I want to find which of the 16 films with (010) faces reaches an electron affinity of 6.4 eV, within 0.2 eV. To answer this I calculate one candidate at a time with PBE in CP2K 2026.2. Structural relaxation was done separately, with r2SCAN, before the calculations reported here.

For each candidate, the band gap is known from earlier calculations:

| candidate | crystal structure | film | band gap (eV) |
|---|---|---|---|
| NbVO5(010) | Cm | 3.7 Å | 2.27 |
| Au2O3(010) | Fdd2 | 9.6 Å | 0.27 |
| YGaIn2N4(010) | Cm | 5.4 Å | 0.55 |
| PbSO3(010) | P2_1/m | 5.3 Å | 3.44 |
| Sr3P4(010) | Fdd2 | 12.9 Å | 0.95 |
| MgCd2S3(010) | Imm2 | 12.2 Å | 2.04 |
| BaCSNCl(010) | P2_1/m | 4.6 Å | 4.19 |
| NaHO(010) | P2_1/m | 5.1 Å | 2.42 |
| NbAlO4(010) | Pbcn | 11.3 Å | 2.73 |
| Al4GaAs5(010) | Cm | 4.0 Å | 1.94 |
| ScInN2(010) | Pmmn | 6.9 Å | 1.27 |
| La3LuO6(010) | Cm | 7.7 Å | 2.78 |
| OsP2(010) | Pnnm | 14.7 Å | 0.53 |
| ZrGeO4(010) | Cmmm | 10.0 Å | 0.65 |
| Li3Al2GaO6(010) | C2/m | 12.8 Å | 3.51 |
| Ga2InAs3(010) | Cmc2_1 | 7.1 Å | 1.09 |

Earlier results for films with (010) faces show that those with a larger band gap mostly have a smaller electron affinity. This relation guides the choice among the candidates.

1. First run: PbSO3(010), giving 2.7 eV.
2. Below the target, so next comes OsP2(010), whose band gap is smaller at 0.53 eV. It gives 4.9 eV.
3. That is too low, so the next candidate should have a smaller band gap. I chose Au2O3(010), whose band gap is 0.27 eV. It gives 6.3 eV.

That matches the target of 6.4 eV, and the search ends after three runs.